### Identifying a crystal with a given density of states near the Fermi level among crystals that contain titanium

We search 9 crystals that contain titanium for one with a density of states near the Fermi level of 0.724 states/eV per atom within 0.010 states/eV per atom, calculating density of states near the Fermi level with r2SCAN+D3(BJ)-ATM in the unnamed plane-wave code for one candidate at a time.

For each candidate, the volume per atom is available from earlier calculations and is given in the table below.

| candidate | volume per atom (Å³) |
|---|---|
| HfTi3Ge2 (I4mm) | 16.747 |
| TiAl2 (Cmmm) | 15.514 |
| ZrTi2VSi4 (Pmmm) | 14.686 |
| Ti4O5 (I4/m) | 9.940 |
| Ti2CN (R-3m) | 9.723 |
| Ti2SeS (P-6m2) | 15.730 |
| MgTiPt2 (P4/mmm) | 15.320 |
| Ti3NbGe2 (I4mm) | 16.063 |
| Ti2GeC (P6_3/mmc) | 13.158 |

Earlier results for crystals that contain titanium show that a larger volume per atom mostly accompanies a higher density of states near the Fermi level. This trend guides the choice of candidates.

Initial candidate: Ti2GeC, with 0.380 states/eV per atom.

The last value lies below the target. Moving to a larger volume per atom, HfTi3Ge2 (16.747 Å³) is calculated, and 0.891 states/eV per atom is obtained.

Linear estimate: volume per atom of about 15.574 Å³. Among the remaining candidates, TiAl2 (15.514 Å³) is nearest and yields 0.390 states/eV per atom.

Assuming a straight line through the last two results, the target lies at a volume per atom of about 16.336 Å³. Ti3NbGe2 (16.063 Å³) is closest and yields 0.726 states/eV per atom.

With this result, the crystal matching the target of 0.724 states/eV per atom is found.